Selecting a crystal from the crystals of three elements by its minimum direct gap

To find a crystal among 11 crystals of three elements with a minimum direct gap of 2.86 eV (within 0.10 eV), candidates were calculated one after another at the HSE06 level using the unnamed code. The crystal structures used in these calculations had previously been relaxed at the r2SCAN level. The table below gives the known mean atomic mass for all candidates.

| candidate | structure | mean atomic mass (u) |
|---|---|---|
| HfGeO4 | I4_1/a | 52.52 |
| TiGeO4 | I4_1/a | 30.75 |
| Lu3NbO7 | Pnma | 66.35 |
| ZnCdTe2 | Pmc2_1 | 108.25 |
| Zr2Pb3O7 | I4/mmm | 76.34 |
| Sc2InN3 | Immm | 41.13 |
| AlIn4N5 | R3m | 55.63 |
| Zn2Cd3Te5 | R3m | 110.60 |
| LiGaTe2 | P3m1 | 82.97 |
| SnPbSe2 | R-3m | 120.96 |
| Pb6SeS5 | P-6m2 | 123.54 |

For crystals of three elements, earlier results indicate that the minimum direct gap is mostly smaller where the mean atomic mass is higher. We use this to guide the choice.

The first candidate is AlIn4N5, with a calculated minimum direct gap of 0.96 eV. Since the result falls short of the target, we moved to a lower mean atomic mass and calculated TiGeO4 (30.75 u), obtaining 4.35 eV. A linear estimate from the last two results places the target near a mean atomic mass of 41.69 u. The closest remaining candidate is Sc2InN3, with 41.13 u. It gives 2.89 eV. Since this lies within the tolerance, this crystal is the one that was looked for, and three runs were needed in all.